Locating a crystal with a set formation energy among crystals that contain silicon

Objective: a formation energy of −2.8341 eV/atom ± 0.1000 eV/atom among 12 crystals that contain silicon. Method: MACE-MPA-0+D3(BJ) in MACE, one candidate per run.

For each candidate, the mean nearest-neighbour distance from earlier calculations is as follows.

```
candidate	mean nearest-neighbour distance (Å)
Ti4Ni4SiGe3 (P-43m)	2.40
Ti2Pt2SiGe (R3m)	2.53
ZrSiO4 (P4/nbm)	1.77
Li8SiO6 (P6_3cm)	1.84
CdAg2SiTe4 (I-42m)	2.63
TiSi3O8 (P-6m2)	1.63
LaTaSiGeO8 (I-4m2)	1.79
SiPbAsP (R3m)	2.38
Sr3Si6N2O12 (P-3)	1.77
Hf4Si3GeO16 (P-43m)	1.70
Si3GeO8 (Cmmm)	1.79
Si7SnC8 (Cm)	1.90
```

In earlier results for crystals that contain silicon, mean nearest-neighbour distances and formation energies mostly moved in the same direction: a larger mean nearest-neighbour distance, a higher formation energy. This trend guides the selection here.

Starting with Si7SnC8, the calculated formation energy is −0.1556 eV/atom.

This is too high, so a crystal with a smaller mean nearest-neighbour distance is next: TiSi3O8, with 1.63 Å. It gives −2.9463 eV/atom.

By a linear estimate the target corresponds to a mean nearest-neighbour distance of about 1.64 Å. The nearest remaining candidate, Hf4Si3GeO16 (1.70 Å), gives −3.0011 eV/atom.

Hf4Si3GeO16 deviates from the expected trend: its value moved away from the target. Mean nearest-neighbour distance alone does not determine the outcome. Continuing. Since the result is below target, Sr3Si6N2O12 is chosen for its larger mean nearest-neighbour distance of 1.77 Å. It gives −2.8910 eV/atom.

The search ends here with this crystal. Total: four runs.